Looking through films that contain chlorine for the ionisation energy we are after

Among 10 films that contain chlorine, which one has an ionisation energy close to 2.880 eV? We accept anything within 0.050 eV. Each run is a PBEsol calculation in VASP. The table below lists the band gap for each candidate. These values come from earlier calculations.

| candidate | crystal structure | film | band gap (eV) |
|---|---|---|---|
| Ba3BrCl5(10-10) | – | 14 Å, Br at the surface | 4.4 |
| Li2HCl(11-20) | R-3m | 15.0 Å | 3.7 |
| MnZnCl2F2(100) | Cmmm | 6.8 Å | 1.2 |
| LaClO(100) | P4/nmm | 6.1 Å | 3.9 |
| CuCl(110) | zinc blende | 16.9 Å | 1.4 |
| Ga2AsCl(100) | Pmn2_1 | 8.0 Å | 1.2 |
| Zn2NCl(010) | Pna2_1 | 10.9 Å | 2.1 |
| Cs2TiBr2Cl4(110) | Imm2 | 18.0 Å | 1.7 |
| Ca2NCl(11-20) | R-3m | 9.0 Å | 1.1 |
| BaCl2(001) | Pnma | 18.7 Å | 5.0 |

Among films that contain chlorine, earlier results link the two properties. A larger band gap mostly comes with a higher ionisation energy. That guides the next choice.

The search begins with Cs2TiBr2Cl4(110). Its ionisation energy is 6.079 eV. The result is too high, so the next band gap should be smaller. MnZnCl2F2(100) has 1.2 eV. It gives 6.277 eV. With MnZnCl2F2(100), we got further from the target. The rule of thumb did not hold here. The band gap clearly is not the whole story. Since the value is too high, we pick Ca2NCl(11-20), whose band gap is smaller at 1.1 eV. The result is 2.913 eV. This is close enough to 2.880 eV. So this crystal is the one we wanted.